## Tuning the basal-plane thermal expansion coefficient at 300 K of ZnS (wurtzite): a search over pressure

Runs with PBEsol in VASP are used to determine the pressure at which ZnS (wurtzite) has a basal-plane thermal expansion coefficient at 300 K of 4.01 ×10⁻⁶/K, within 0.20 ×10⁻⁶/K. Calculations are available only at 0, 2.5, 5 and 7.5 GPa.

A first run at 0 GPa yields 6.77 ×10⁻⁶/K. A value above the target from the first run, taken at an end of the range, leaves only one direction open. Next in that direction is 2.5 GPa, with a result of 5.18 ×10⁻⁶/K. On a linear estimate from the two latest runs, the target lies near 4.3 GPa. The nearest setting is 5 GPa, giving 3.94 ×10⁻⁶/K. As this is within the tolerance around the target, the search ends.